### Finding the thickness of a film with (10-10) faces that gives ZnS (wurtzite) a chosen electron affinity

This section follows a search for the thickness of a film with (10-10) faces at which the electron affinity of ZnS (wurtzite) equals 3.60 eV within 0.01 eV, using PBE+D3 in VASP 6.6.1. These calculations start from structures relaxed with PBEsol, not with the method used for the properties themselves. The calculations can only be run at the following settings: 6.6, 9.8, 13.1 and 16.4 Å.

We start at 16.4 Å and obtain 3.63 eV.

Since the first run, made at the end of the range, gave a value that was too high, every setting that could lower it lies on the same side. We take 13.1 Å next and find 3.60 eV.

This is within the tolerance of the target, so the search ends here.